# Finding the strain along [0001] under uniaxial stress at which Al2GaAs2P (P3m1) attains a chosen mean nearest-neighbour distance

This section concerns the strain along [0001] under uniaxial stress needed for the mean nearest-neighbour distance of Al2GaAs2P (P3m1) to reach 2.410 Å, within a tolerance of 0.001 Å. I ran GFN1-xTB calculations in tblite 0.8.0 at successive settings. Calculations can be carried out only at the following settings: -1.5, -0.75, 0, +0.75 and +1.5 %.

The first run, at -1.5 %, gave 2.406 Å. Given that stretching a crystal usually moves its atoms apart, and that the value so far was too low, the appropriate next setting was -0.75 %. At this setting I found 2.410 Å. The result agrees with the target within the tolerance, and the search was complete after two runs.